I have 10 crystals of space group P4/mmm that contain selenium to choose from, and I want one with a mean nearest-neighbour distance of 2.870 Å within 0.010 Å. I compute the mean nearest-neighbour distance for one candidate at a time, with PBEsol in VASP.

The candidates are listed below with their known values of mean atomic mass.

| candidate | mean atomic mass (u) |
|---|---|
| ZrVSe4 | 76 |
| KLaSn2Se6 | 89 |
| TeSe3 | 91 |
| Mg4Sb2Se | 60 |
| VCdSeO2 | 55 |
| ScPbSe2 | 103 |
| NaBiSe2 | 97 |
| Zn2In2Se3S | 79 |
| Mg4P2Se | 34 |
| YBiSe2 | 114 |

To choose the next candidate, I relied on earlier results for crystals of space group P4/mmm that contain selenium: in these, a higher mean atomic mass mostly comes with a larger mean nearest-neighbour distance. I started with YBiSe2. Its mean nearest-neighbour distance comes out as 2.946 Å. Since the result is too high, I moved to ScPbSe2, whose mean atomic mass is lower at 103 u. The result is 2.892 Å. Drawing a straight line through the two latest results suggests a mean atomic mass of roughly 99 u. The closest remaining crystal is NaBiSe2, at 97 u, which yields 2.872 Å. This crystal meets the target of 2.870 Å, and I stopped the search here.